**Search among crystals that contain gallium for a target band gap**

Which of 10 crystals that contain gallium has a band gap of 0.729 eV, within 0.030 eV? The band gap is calculated for one candidate at a time with SCAN in GPAW 26.7.0. The crystal structures had been relaxed beforehand with PBE+D3(BJ). For all candidates, the mean atomic mass is known beforehand:

```
candidate         mean atomic mass (u)
GaTe (R3m)                          99
Ga4Te2SeS (Cm)                      81
GaInSe2 (P6_3mc)                    86
Ga3Se2S (Cm)                        67
GaBiCS (R3m)                        81
GaInTeSe (R3m)                      98
GaSe (P6_3mc)                       74
Ga2SeS (P-6m2)                      63
GaBPN (P-6m2)                       31
GaSe (P6_3/mmc)                     74
```

Earlier results for crystals that contain gallium show that those with a higher mean atomic mass mostly have a smaller band gap. This guides the choice.

1. The first candidate is GaBiCS, with a calculated band gap of 1.406 eV.
2. To bring the value down, GaTe is taken next, with a higher mean atomic mass of 99 u. It gives 0.243 eV.
3. Linear estimate: mean atomic mass about 91 u. Nearest remaining candidate: GaInSe2, at 86 u. Result: 0.732 eV.

This is the crystal sought, and the search ends.